Problem: which of 14 crystals of three elements has a bulk modulus of 235.63 GPa, within 6.00 GPa? We calculate the bulk modulus one candidate at a time, with MACE-MPA-0 in MACE.

We already know the volume per atom for every candidate from earlier calculations. They are collected in the following table.

```
candidate      structure  volume per atom (Å³)
TiFeO3               R32                11.014
Fe3Ni8Ru            C2/m                11.487
TiTaCo              P3m1                14.736
BaPO3             P2_1/c                18.257
ZnHgSe2               Cm                27.130
TaNbAs4               Cm                18.143
Co3Pt2Si10          C2/m                14.277
ScAlAu      half-Heusler                21.224
Ru2SiPb             P2_1                16.635
Mn2FeNi9            Cmmm                11.337
GaInN2            P4/mmm                11.527
Cu3PTe4            I-42m                26.257
Fe3CoB2             Fmm2                 8.908
GaIn5N6             Pmm2                15.354
```

For crystals of three elements, earlier results link the volume per atom to the bulk modulus. A larger volume per atom mostly comes with a lower bulk modulus. The search follows this trend.

We start with GaIn5N6. The calculation gives 119.00 GPa. This is too low. So we choose a crystal with a smaller volume per atom: Fe3CoB2, with 8.908 Å³. It gives 233.26 GPa. The tolerance is met. We have found the crystal after two runs.